Finding the pressure that gives Al2CoNi (P4/mmm) the wanted minimum optical phonon frequency

What we want is the pressure at which Al2CoNi (P4/mmm) has a minimum optical phonon frequency of 175.5 cm⁻¹, give or take 0.7 cm⁻¹. To find it, we run EAM calculations in LAMMPS. Our options for the calculation are 0, 1.5, 3, 4.5 and 6 GPa. Any answer has to be one of these.

Starting with 3 GPa, the result is 177.6 cm⁻¹. That's too high, and from one run we can't tell which way to move, so the next run is at 6 GPa. It gives 183.8 cm⁻¹. Drawing a straight line through these two points, the target falls at roughly 2.0 GPa. We go to 1.5 GPa, the closest setting we can use, and get 174.2 cm⁻¹. Neither 1.5 GPa nor 3 GPa gets within the tolerance, even though 175.5 cm⁻¹ lies between their results and they are neighbouring settings. So no setting fits. 1.5 GPa is the nearer one at 174.2 cm⁻¹, and a straight-line estimate gives about 2.1 GPa.